## Finding the biaxial strain in the (10-10) plane that gives BaO (NiAs type) a chosen minimum direct gap

Calculations with PBEsol in FLEUR MaX-R8.1 are used to find the biaxial strain in the (10-10) plane at which BaO (NiAs type) has a minimum direct gap of 2.39 eV. A deviation of up to 0.01 eV is accepted. The crystal structures were relaxed beforehand with HSE06. Runs can only be done at -3, -2, -1 and 0 %.

The first setting is 0 %, and it gives 2.46 eV.

An end setting was tried first, and the value it gave lies above the target. The remaining candidates are therefore all on one side. -2 % is next and yields 2.39 eV.

That lies within the tolerance around the target of 2.39 eV. The search stops here.